Finding the biaxial strain in the plane normal to [001] that gives Ir (fcc) the wanted volume per atom

The question addressed here is at which biaxial strain in the plane normal to [001] the volume per atom of Ir (fcc) reaches 14.74 Å³, within 0.02 Å³, and calculations with the unnamed code at the PBE level are used to answer it. Because runs can be performed only at -1.51, -1.43, 0 and +1.28 %, the discussion that follows is confined to these settings.

The first run, at 0 %, gives 14.50 Å³.

The result so far was too low, and since stretching a crystal usually gives it more volume, the next run used +1.28 %, which gave 14.73 Å³.

As this result falls within the tolerance around the target of 14.74 Å³, the search stopped at this point.